# Screening films that contain tin for a target surface energy

Which of 11 films that contain tin has a surface energy of 0.92 J/m², within 0.04 J/m²? The surface energy is calculated for one candidate at a time with PET-OMat-S in UPET. Earlier calculations give the following values of mean nearest-neighbour distance for the candidates.

| candidate | crystal structure | film | mean nearest-neighbour distance (Å) |
|---|---|---|---|
| GeSnSe2(110) | Cmc2_1 | 8.3 Å | 2.64 |
| Na6ZnSn2(010) | C2/m | 10.9 Å | 2.95 |
| CdSnSb2(11-20) | R3m | 7.1 Å | 2.82 |
| Ge3SnPb2(100) | I-4m2 | 4.5 Å | 2.74 |
| VSnO4(100) | Cmmm | 9.7 Å | 1.94 |
| AuSn2Sb2(100) | Aea2 | 13.1 Å | 2.79 |
| Y2AlSi2Sn(010) | C2/m | 4.2 Å | 2.69 |
| PtSnSe4(110) | Imma | 5.4 Å | 2.51 |
| Si2GeSnC2(11-20) | P3m1 | 5.3 Å | 1.97 |
| Ni2CuSn(100) | Ama2 | 4.2 Å | 2.52 |
| SnS(010) | Pnma | 10.1 Å | 2.57 |

Earlier results for films that contain tin show that those with a larger mean nearest-neighbour distance mostly have a lower surface energy. This guides the choice of candidates.

A first calculation, for AuSn2Sb2(100), yields a surface energy of 0.14 J/m². Too low. Moving to a smaller mean nearest-neighbour distance, the next choice is Si2GeSnC2(11-20) (1.97 Å), which yields 0.93 J/m². Since the result falls within the tolerance of the target, this crystal is the answer and the search ends.